## Search over biaxial strain in the (0001) plane for a chosen density of WS2 (P6_3/mmc)

For WS2 (P6_3/mmc), the biaxial strain in the (0001) plane giving a density of 7.576 g/cm³, to within 0.010 g/cm³, was sought through a series of calculations with MACE-MPA-0+D3(BJ) in MACE. The available settings were limited to -0.75, 0, +0.75 and +1.5 %, and no runs were made at other values.

At +1.5 %, the starting point, the result was 7.492 g/cm³. The result up to this point was too low. Because stretching a crystal usually lowers its density, the setting was changed to +0.75 %. This gave 7.573 g/cm³. The target of 7.576 g/cm³ was thereby met within the tolerance, and the search ended after two runs.